**Setting the pressure to obtain a given lattice parameter c for TaW2Mo2C5 (P3m1)**

We ask at which pressure the lattice parameter c of TaW2Mo2C5 (P3m1) reaches 14.1842 Å within 0.0030 Å, and answer this with PBE calculations in the unnamed plane-wave code. We compute this quantity only at 0, 1.5, 3, 4.5 and 6 GPa.

The search begins at 3 GPa, which yields 14.2140 Å. The value so far is too high. Since pressure usually shortens the lattice parameters, the next run uses 4.5 GPa, which gives 14.1981 Å. The straight line through the two most recent points crosses the target at roughly 5.8 GPa. Running at 6 GPa, as close as the settings allow, gives 14.1825 Å. This result lies within the tolerance, and the search ends.

The complete set of runs, in the order we ran them, is as follows.

\begin{tabular}{lr}
\hline
pressure (GPa) & c (Å) \\
\hline
3 & 14.2140 \\
4.5 & 14.1981 \\
6 & 14.1825 \\
\hline
\end{tabular}